At what strain along [001] under uniaxial stress is the longitudinal speed of sound of SrS (rock salt) equal to 5.14 km/s, within 0.01 km/s? PBEsol calculations in Quantum ESPRESSO give the answer. Calculations can be done at -1, -0.5, 0, +0.5 and +1 % and at no other setting.

A run at +1 % yields 5.11 km/s.

Starting at the extreme setting left a value that is too low. Every remaining setting lies on one side. The next run uses +0.5 % and gives 5.14 km/s. The result lies within the tolerance, so no further run is needed.